For NaS (P6_3/mmc), the biaxial strain in the (0001) plane is to be found at which the density comes to 2.192 g/cm³ ± 0.005 g/cm³. Each setting is calculated with LDA in SIESTA. We can perform runs at 0, +1, +2 and +3 %, but at no other settings.

Starting at 0 %, the result is 2.229 g/cm³. The present result is too high, and stretching a crystal usually lowers its density. This points to +1 % as the next setting. There the value comes out at 2.195 g/cm³. With this the target of 2.192 g/cm³ is met within the tolerance, and the search is complete.